**The biaxial strain in the (001) plane needed for a given density of Si5C (P2/m)**

The question here is at which biaxial strain in the (001) plane the density of Si5C (P2/m) reaches 2.59 g/cm³, within 0.01 g/cm³. Calculations with PET-OMAD-S in UPET 0.3.1 answer it. Keep in mind that we can only run the calculations at -2.25, -1.5, -0.75 and 0 %, so the answer has to be one of those settings.

Starting at -2.25 %, the value is 2.68 g/cm³. The current result is too high, and stretching a crystal usually lowers its density. Putting those two together, the next setting to try was -1.5 %. It gave 2.65 g/cm³.

Drawing a straight line through the last two results puts the target at roughly 0.00 %. The closest setting I could use is 0 %, and it gives 2.59 g/cm³. That is within the tolerance, so the search stops here.